For TaNbP2 (Imm2), the biaxial strain in the (010) plane was sought at which the in-plane stress equalled -1.88 GPa to within 0.30 GPa. All runs used LDA in GPAW. Only the settings -1, -0.5, +0.5 and +1 % were available for runs.

The first run, at +0.5 %, gave 1.78 GPa. It was known that more stretching needs more tensile stress. As the current value was too high, the search moved to -0.5 %, which gave -1.82 GPa. This was within the tolerance, and the search ended after two runs.